# Choosing the share of Al replaced by B that gives AlN (wurtzite) a wanted lattice parameter a

The question here is at which share of Al replaced by B the lattice parameter a of AlN (wurtzite) reaches 2.53 Å, within 0.03 Å, and we answer it with PET-OMat-S calculations in UPET 0.3.1. Keep in mind, though, that runs are possible at 0, 25, 50, 75 and 100 % and nowhere in between.

The first run is at 75 %, and it comes out at 2.73 Å. That is too high, and from a single run we can't tell which way to move, so the second run goes at 50 %. It gives 2.89 Å.

We stepped the wrong way there. Going to 100 %, on the opposite side, gives 2.55 Å. That meets the target. At 100 % we have 2.55 Å, and it took three runs to get there.